Pressure needed for a chosen mean nearest-neighbour distance in Cu2SeS (P3m1)

This entry tracks a search for the pressure that brings the mean nearest-neighbour distance of Cu2SeS (P3m1) to 2.21 Å, within 0.01 Å, using PBE calculations in VASP 6.6.1. Bear in mind that we can only look at 0, 5, 10, 15 and 20 GPa, since those are the settings for which runs can be done here.

A first calculation at 10 GPa yields 2.23 Å. The value so far is too high. Since pressure usually brings the atoms closer together, the next setting to try is 15 GPa, which gives 2.21 Å. This is within the tolerance of the target, so the search stops here after two runs.